To find the biaxial strain in the (110) plane that brings the in-plane stress of NbRh3 (Cu3Au type) to 9.30 GPa (within 2.00 GPa), I ran a series of HSE12 calculations in the unnamed plane-wave code. I can only run the calculations at -3, -1.5, +1.5 and +3 %, so the answer has to come from one of those settings.

At +3 % the first calculation gives 16.28 GPa. At this point the value is too high. Since more stretching needs more tensile stress, I moved to +1.5 %, which gave 8.76 GPa. That is within the tolerance, so I stopped there.